Using PBEsol in GPAW, calculate the longitudinal speed of sound of 14 crystals of space group P4/mmm one by one until one comes to 6.930 km/s within 0.100 km/s. Table of mean nearest-neighbour distances for the candidates, taken from earlier calculations:

| candidate | mean nearest-neighbour distance (Å) |
|---|---|
| TiRu2W | 2.625 |
| TiAl2Rh | 2.744 |
| ZnNi | 2.483 |
| MgPbS2 | 2.805 |
| Al2PtW | 2.663 |
| ScAlSb2 | 2.854 |
| Al3Co2Ir | 2.486 |
| ZnPt | 2.653 |
| Hf2TaNbC4 | 2.247 |
| ZnPd | 2.628 |
| Al2CoAg | 2.545 |
| Ba3GeSe4 | 3.051 |
| CsCd4P3 | 2.768 |
| CaPbBi2 | 3.431 |

Within crystals of space group P4/mmm, earlier results suggest that a larger mean nearest-neighbour distance mostly means a lower longitudinal speed of sound. Candidates picked with that in mind.

First candidate: Al2PtW, longitudinal speed of sound 5.063 km/s. The value is too low, so the next pick has a smaller mean nearest-neighbour distance. Hf2TaNbC4, with 2.247 Å, gives 6.920 km/s. This crystal meets the target of 6.930 km/s. Search ended after two runs.